The aim is to find the biaxial strain in the (001) plane at which Ba2ZnTeO6 (Fm-3m) has a strain normal to the plane of -2.1 % to within 0.2 %, using PET-OMAD-S in UPET. We can carry out calculations at -2, -1, +1 and +2 %, and at no other settings.

A first calculation at +1 % yields -1.0 %. Because a crystal that is stretched in a plane usually gets thinner across it, a result that is too high calls for a move towards +2 %. That run gives -2.0 %. That falls within the tolerance, which ends the search after two runs.